### The share of Bi replaced by Sb required for a target bulk modulus of MgBi2O6 (P4_2/mnm)

Calculations with r2SCAN in the unnamed plane-wave code are used to find the share of Bi replaced by Sb that brings the bulk modulus of MgBi2O6 (P4_2/mnm) to 186 GPa, within 2 GPa. Calculations are available only at the following settings: 0, 25, 50, 75 and 100 %.

A first run is made at 25 %. It gives 152 GPa. Since the value is too low and its trend unknown, a second run is made at 50 %. It yields 162 GPa. Still short of the target, the next run goes further, to 75 %, and yields 174 GPa. The last two runs, joined by a straight line, meet the target at about 100 %. The run at 100 %, the nearest available, gives 187 GPa. With this value inside the tolerance, the search is complete after four runs.